Tuning the density of Ni4CuAgSn2 (R-3m) by biaxial strain in the (10-10) plane

For Ni4CuAgSn2 (R-3m), we search for the biaxial strain in the (10-10) plane that gives a density of 9.374 g/cm³ within 0.009 g/cm³. The runs use PBE in VASP. Calculations are available only at -1.5, -0.75, 0, +0.75 and +1.5 %.

Run one uses 0 % and gives 9.433 g/cm³. Because stretching a crystal usually lowers its density, a result that is too high points to +0.75 %. That setting gives 9.380 g/cm³. This value is close enough to 9.374 g/cm³. The search is complete after two runs.